Locating a crystal with a set bulk modulus among crystals of space group R3m

Of 11 crystals of space group R3m, which reaches a bulk modulus of 144 GPa, within 7 GPa? Calculations with PET-OMat-S in UPET 0.3.1 answer this, one candidate at a time. The table gives the volume per atom of every candidate from earlier calculations.

| candidate | volume per atom (Å³) |
|---|---|
| Hg5TeSe2S2 | 30.45 |
| AlB3As2P2 | 14.67 |
| CdSnAsP | 28.13 |
| Ta3NbCo8 | 12.63 |
| Mg2ZnNiSn2 | 20.61 |
| Al2In5As3P4 | 26.02 |
| V2NiPdSi2 | 15.07 |
| Al2NiCu | 13.37 |
| YGaIn3N5 | 15.73 |
| Al2GaB2N5 | 9.01 |
| Ga2In2Sb3As | 31.54 |

Among crystals of space group R3m, those with a larger volume per atom have mostly had a lower bulk modulus in earlier results, and the search uses this. The first candidate is Hg5TeSe2S2, with a bulk modulus of 41 GPa. The value falls short of the target, so the next candidate has a smaller volume per atom. YGaIn3N5, at 15.73 Å³, gives 120 GPa. Drawing a straight line through the two most recent results points to a volume per atom of roughly 11.26 Å³. Among the candidates left, Ta3NbCo8 lies closest, at 12.63 Å³, and its calculation returned 212 GPa. The last two results, joined by a straight line, suggest a volume per atom of about 14.92 Å³. The nearest candidate still available is V2NiPdSi2 at 15.07 Å³. It gives 141 GPa. That is close enough to the target, and this crystal is the one looked for.